Strain along [0001] under uniaxial stress and the transverse strain of Zr4Al3C6 (P6_3/mmc)

We seek the strain along [0001] under uniaxial stress at which Zr4Al3C6 (P6_3/mmc) has a transverse strain of 0.58 %, within 0.05 %. The answer comes from r2SCAN calculations in VASP 6.6.1. The available settings are -3, -1.5, +1.5 and +3 %. No others can be used.

We start at +3 %. The result is -0.48 %. The value so far is too low. It is known that a crystal that is stretched in one direction usually shrinks across it. The next run therefore used +1.5 % and gave -0.25 %. Drawing a straight line through the last two results gives about -3.9 %. The run at -3 %, the nearest setting, yields 0.57 %. This is within the tolerance, and the search ends.